For GaInHgTe4 (I-4), we look for the biaxial strain in the (001) plane that gives a density of 5.848 g/cm³, to within 0.008 g/cm³. Each run is a PBE calculation in CP2K 2026.2. We can carry out runs at 0, +0.75, +1.5 and +2.25 % and at no other settings.

At 0 %, the starting point, the result is 5.872 g/cm³. So far the value is too high. Physics gives a clear hint here: stretching a crystal usually lowers its density. Following that hint, we move to +0.75 % and obtain 5.833 g/cm³. Here the search cannot succeed. The target of 5.848 g/cm³ falls between the results for the adjacent settings 0 % and +0.75 %, and neither is within the tolerance. The nearer result belongs to +0.75 % and is 5.833 g/cm³. A straight-line estimate puts the target at about +0.46 %.